Among 10 crystals that contain sodium, we look for one with a maximum zone-centre phonon frequency without LO shift of 554.23 cm⁻¹ within 40.00 cm⁻¹. SevenNet-l3i5 calculations in SevenNet handle one candidate after the other.

The following table lists the volume per atom for each candidate, taken from earlier calculations.

```json
[
  {"candidate": "NaBe2BO3F2 (R32)", "volume per atom (Å³)": 11.01},
  {"candidate": "Na2AlBSe4 (I-4)", "volume per atom (Å³)": 24.04},
  {"candidate": "Na2InPb (F-43m)", "volume per atom (Å³)": 28.22},
  {"candidate": "NaInS2 (Pna2_1)", "volume per atom (Å³)": 27.71},
  {"candidate": "NaYMn2O6 (P-6m2)", "volume per atom (Å³)": 11.46},
  {"candidate": "NaInO (P4/mmm)", "volume per atom (Å³)": 16.51},
  {"candidate": "NaZnCO3F (P-6m2)", "volume per atom (Å³)": 11.77},
  {"candidate": "NaAl2CuO4 (P-6m2)", "volume per atom (Å³)": 10.81},
  {"candidate": "NaLiO2 (P6_3/mmc)", "volume per atom (Å³)": 10.83},
  {"candidate": "Na2NbZnO4 (P-6m2)", "volume per atom (Å³)": 14.37}
]
```

In earlier results, crystals that contain sodium whose volume per atom is larger mostly show a maximum zone-centre phonon frequency without LO shift that is lower. The choice of candidates relies on this.

First, we calculate NaAl2CuO4 and obtain 781.83 cm⁻¹.

Since the value is too high, we move to a larger volume per atom and calculate Na2NbZnO4 (14.37 Å³), which yields 737.18 cm⁻¹.

Too high, so we choose NaInO, whose volume per atom is larger at 16.51 Å³. Its result is 294.04 cm⁻¹.

The search ends without a match. The results so far and the rule that guides the search indicate that the wanted crystal should have a volume per atom between 14.37 Å³ and 16.51 Å³, but no untried candidate falls in that range. The closest result is that of Na2NbZnO4, at 737.18 cm⁻¹.